Using MACE-MPA-0 in MACE 0.3.16, I search for the biaxial strain in its plane at which the film height of ZrHfTaS6 (single layer) equals 2.93 Å, within 0.01 Å. For this question, I am limited to 0, +0.75, +1.5 and +3 %.

I begin at 0 %, which gives 2.98 Å. At the extreme setting I started from, the result was too high. With just one direction left open, +1.5 % is next, and it gives 2.94 Å. That is close enough to the target of 2.93 Å, and I stop after two runs.